A target maximum zone-centre phonon frequency without LO shift among crystals of three elements

Among 11 crystals of three elements, find one with a maximum zone-centre phonon frequency without LO shift of 452.60 cm⁻¹ to within 20.00 cm⁻¹. Each candidate needs its own PBEsol calculation in the unnamed plane-wave code. Below is the bulk modulus for each candidate. These values come from earlier calculations.

<table>
<tr><th>candidate</th><th>structure</th><th>bulk modulus (GPa)</th></tr>
<tr><td>TiTa3N2</td><td>P3m1</td><td>264.20</td></tr>
<tr><td>TiNi6Si4</td><td>P-6m2</td><td>204.32</td></tr>
<tr><td>AlNiRh</td><td>P3m1</td><td>198.33</td></tr>
<tr><td>NbAlC2</td><td>P-6m2</td><td>229.61</td></tr>
<tr><td>KAg2Cl3</td><td>Immm</td><td>35.24</td></tr>
<tr><td>NiPdSi2</td><td>Pmn2_1</td><td>176.02</td></tr>
<tr><td>WMoC</td><td>P3m1</td><td>312.57</td></tr>
<tr><td>Fe2PtSn</td><td>F-43m</td><td>177.91</td></tr>
<tr><td>Al4Ni3Pt</td><td>Cmmm</td><td>180.50</td></tr>
<tr><td>TiWN</td><td>I4_1md</td><td>269.62</td></tr>
<tr><td>W2SiC</td><td>P-6m2</td><td>300.53</td></tr>
</table>

In crystals of three elements, bulk modulus and maximum zone-centre phonon frequency without LO shift mostly move together. Those with a higher bulk modulus tend to have a higher maximum zone-centre phonon frequency without LO shift. We choose with this in mind.

AlNiRh comes first. Its maximum zone-centre phonon frequency without LO shift is 389.22 cm⁻¹. This is below the target. Next comes NbAlC2, whose bulk modulus is higher: 229.61 GPa. It gives 594.22 cm⁻¹. The last two results, joined by a straight line, point to a bulk modulus of roughly 208.00 GPa. Next: TiNi6Si4 (204.32 GPa), result 459.07 cm⁻¹. This is the crystal we were looking for.